Screening crystals that contain selenium by minimum direct gap

We search among 10 crystals that contain selenium for one with a minimum direct gap of 2.56 eV within 0.06 eV, computing one candidate after the other with HSE06 in VASP. The structures come from a prior relaxation with PBE. The table below lists the known mean atomic mass of each candidate.

```
candidate	structure	mean atomic mass (u)
Y2MgSe4	P-6m2	74.0
Pb5Te2Se3	C2/m	152.8
ZnSnTeSe	R3m	97.7
Cd5Te3Se2	R3m	110.3
CdSnSeS	Pmm2	85.5
NaBiTeSe	R3m	109.6
Zn2Hg2SeS3	Pm	88.4
ScZn2CuSe4	I-42m	69.4
BeSe	zinc blende	44.0
Sc2AlGaSe6	R3	66.0
```

To choose candidates, we use a trend from earlier results: among crystals that contain selenium, a higher mean atomic mass mostly comes with a smaller minimum direct gap.

First we compute NaBiTeSe and find a minimum direct gap of 1.91 eV. Too low, so we turn to a lower mean atomic mass and pick Zn2Hg2SeS3 (88.4 u). The result is 0.98 eV. This result for Zn2Hg2SeS3 departs from the target despite its mean atomic mass, so the rule of thumb has limits. The search goes on. Since the value is too low, we choose BeSe, with a lower mean atomic mass of 44.0 u, and obtain 5.35 eV. A linear estimate from the last two results suggests a mean atomic mass of roughly 72.3 u. The closest remaining candidate is Y2MgSe4 (74.0 u), which yields 2.42 eV. Fitting a straight line to the last two results places the target at a mean atomic mass of about 72.6 u. ScZn2CuSe4, at 69.4 u, is the closest of those left, and its result is 2.59 eV. This meets the target 2.56 eV, so this crystal is the one we look for. The search ends after five runs.